Aim: to find the biaxial strain in the (001) plane at which the strain normal to the plane of CuAuSn8 (C222) reaches -0.6 %, within 0.1 %. Method: SevenNet-l3i5 calculations in SevenNet. Only the settings -1, -0.5, +0.5 and +1 % are available for the calculations.

Run 1, at -1 %, gives 1.3 %. The current result is too high. It is known that a crystal that is stretched in a plane usually gets thinner across it, so the search moves to +0.5 %, where the value is -0.6 %. That lies within the tolerance, and no further runs are needed.